Selecting among crystals that contain cobalt by Young's modulus

Among 9 crystals that contain cobalt, one is sought whose Young's modulus is 189.0 GPa, within 4.0 GPa. Each candidate is calculated in turn, using MACE-MPA-0 in MACE. The table below lists the volume per atom of each candidate. These values come from earlier calculations.

| candidate | structure | volume per atom (Å³) |
|---|---|---|
| CoPtMo6 | Pm-3 | 15.2 |
| CoPd3SiGe3 | Pm | 15.2 |
| Fe14CoNi | Cmmm | 11.8 |
| Mn2CoNi2 | I4mm | 11.0 |
| VCoAs2 | Pmn2_1 | 14.7 |
| Fe2Co2Ni3Pt | P4mm | 11.9 |
| Co2W2BAs | Pmn2_1 | 11.7 |
| CoCu2Pd3Sn6 | P-3m1 | 19.7 |
| Ta3Nb3Co4Cu2 | I4/mmm | 14.5 |

Among crystals that contain cobalt, the volume per atom and the Young's modulus mostly move in opposite directions. So a larger volume per atom points to a lower Young's modulus. This guides the next choice. CoPd3SiGe3 is the first candidate. Its Young's modulus is 132.7 GPa. The value is too low. So the search moves to a smaller volume per atom. The next candidate is Fe2Co2Ni3Pt (11.9 Å³), which gives 236.4 GPa. The result is too high. The next candidate is Ta3Nb3Co4Cu2, with a larger volume per atom of 14.5 Å³. It gives 138.2 GPa. No crystal met the target. The search rule and the computed values together suggest a volume per atom of 11.9 Å³ to 14.5 Å³. Every untried candidate lies outside this range. In total, three runs were made. The closest result was 236.4 GPa, obtained for Fe2Co2Ni3Pt.